Finding the right biaxial strain in the (001) plane for a target density of Ga2InBAs4 (Pm)

We want to find the biaxial strain in the (001) plane at which Ga2InBAs4 (Pm) has a density of 5.27 g/cm³, to within 0.02 g/cm³. The calculations use r2SCAN in VASP. In this set of calculations, runs are possible at 0, +1.2, +2.4 and +3.6 % and nowhere in between.

Starting at +1.2 %, we obtain 5.32 g/cm³.

The current value is too high. From physics, stretching a crystal usually lowers its density, so the search moves on to +2.4 %. The result is 5.23 g/cm³.

Neither +1.2 % nor +2.4 % gives a result within the tolerance, although the target of 5.27 g/cm³ lies between them. Of the two, +2.4 % comes closest with 5.23 g/cm³. Drawing a straight line between the two results, we would reach the target at about +1.9 %.